At what pressure does the Fermi velocity of Ru (hcp) come to 6.807 ×10⁵ m/s, within 0.010 ×10⁵ m/s? Calculations with PBEsol in VASP 6.6.1 answer this. The available settings are limited to 0, 2.5, 5 and 10 GPa.

The first calculation is done at 0 GPa. It comes out at 6.595 ×10⁵ m/s. The first run already used a setting at one end of the range, and its result came out too low. That leaves only the settings on one side, so the next run uses 5 GPa, which gives 6.708 ×10⁵ m/s.

From a straight line through the previous two runs, the estimate is about 9.4 GPa. The next run is at 10 GPa, as near to it as we can get, giving 6.812 ×10⁵ m/s. This lies within the tolerance around the target of 6.807 ×10⁵ m/s, and the search stops after three runs.

The following table gathers every run described so far, listed in the order they were made.

| pressure (GPa) | mean Fermi velocity (×10⁵ m/s) |
|---|---|
| 0 | 6.595 |
| 5 | 6.708 |
| 10 | 6.812 |